The question addressed was which of 15 crystals that contain zirconium would have a minimum direct gap of 1.215 eV with a tolerance of 0.100 eV. Calculations with optB88-vdW in CP2K were performed on one candidate at a time.

Values of the volume per atom for each candidate were available from earlier calculations and are listed in the following table.

```
candidate         structure  volume per atom (Å³)
BaZrS3                 P3m1                  25.9
ZrPtS4                 P3m1                  21.5
NaLaZr2O6            P4/mmm                  14.0
CaZrO3     cubic perovskite                  14.2
ZrHfSe3S               P3m1                  24.8
ZrTi3O8                C222                  12.3
SrZrO3               I4/mcm                  14.2
ZrSeS                  P3m1                  24.5
ZrO2               fluorite                  11.2
ZrPtS4                 C2/m                  21.0
ZrHfO4                P-4m2                  11.2
ZrHfSe4               P-3m1                  25.6
Zr2BrN2Cl              Pmm2                  20.7
ZrHfTi2S8              P2/m                  21.0
ZrHf3O8                Cmmm                  10.8
```

Earlier results for crystals that contain zirconium showed that those with a larger volume per atom mostly had a smaller minimum direct gap, and this guided the choice of candidates.

The first calculation, for ZrHfSe3S, yielded 1.010 eV.

Being too low, the result led to the choice of ZrSeS, a crystal with a smaller volume per atom of 24.5 Å³, which yielded 1.229 eV.

The value agreed with the target of 1.215 eV, so this crystal was taken as the one sought.